Calculations with PET-MAD-S 1.6 in UPET show at which pressure the volume per atom of MgGe2SnN4 (Cm) comes to 13.3 Å³, within 0.1 Å³. We can compute results at 0, 5, 10 and 20 GPa, and at no other setting.

We start at 10 GPa. The result is 12.3 Å³. A value that is too low calls for a change of setting. Since pressure lowers the volume per atom, the change went toward 0 GPa. This gave 13.3 Å³. This is within the tolerance, and the search ends.